The question is which of 8 crystals that contain indium has a longitudinal speed of sound of 6.52 km/s, within 0.07 km/s. The longitudinal speed of sound is calculated with PET-OMAD-S in UPET, one candidate at a time.

The volume per atom of each candidate, known from earlier calculations, is listed below.

```
candidate    structure  volume per atom (Å³)
AlGaIn2N4        P-42m                  13.1
Ga2InAs2P         P3m1                  23.6
GaIn2P3          I-4m2                  23.6
In3CuSb2Te2      P-4m2                  32.1
AlGaIn4P6           Cm                  23.6
ScInN2             R3m                  14.8
Ga5InAs4N2          Pm                  19.2
AlGaIn4As5P         Cm                  25.9
```

In crystals that contain indium, as earlier results show, the longitudinal speed of sound mostly falls as the volume per atom rises, being lower where the volume per atom is larger, and the choice follows this.

The search starts with Ga2InAs2P, which gives 4.53 km/s. This result is too low, so a crystal with a smaller volume per atom is taken next: AlGaIn2N4, with a volume per atom of 13.1 Å³. It gives 6.53 km/s. With this value inside the tolerance, the search is complete after two runs.